The question was at which strain along [001] under uniaxial stress the volume per atom of AlGa7As5P3 (Cm) reached 21.59 Å³, within 0.03 Å³. We answered it with PET-OMAD-S calculations in UPET 0.3.1. The available settings were -3, -1.5, 0, +1.5 and +3 %. No others could be used.

We started at 0 %. The result was 21.72 Å³. We had a value that was too high. The physics was clear: stretching a crystal usually gives it more volume. So -3 % came next. Its result was 21.40 Å³. From the last two runs, a straight line gave about -1.2 %. We took -1.5 %, the closest available. It gave 21.57 Å³. The target was 21.59 Å³, and this result fell within the tolerance. The search ended.